### Density of GeSn2Te2Se (P-3m1) versus biaxial strain in the (0001) plane: search for a target value

Runs with PBEsol in Quantum ESPRESSO determine at which biaxial strain in the (0001) plane the density of GeSn2Te2Se (P-3m1) comes to 6.442 g/cm³, within 0.005 g/cm³. Only the settings -1.6, -0.8, 0, +0.8 and +1.6 % are accessible to the calculations.

The first run, at -0.8 %, gives 6.501 g/cm³.

As the value is too high and stretching a crystal usually lowers its density, the next run uses 0 %. The result is 6.453 g/cm³.

The last step went the right way but not far enough, so +1.6 % is next. It gives 6.387 g/cm³.

With the target bracketed by 0 % and +1.6 %, the run at +0.8 % gives 6.428 g/cm³.

Settings 0 % and +0.8 % are neighbours, and their results lie on either side of the target, 6.442 g/cm³. Neither is within tolerance, so no setting qualifies. The closest result is 6.453 g/cm³, for 0 %, and a straight line between the two reaches the target at about +0.35 %.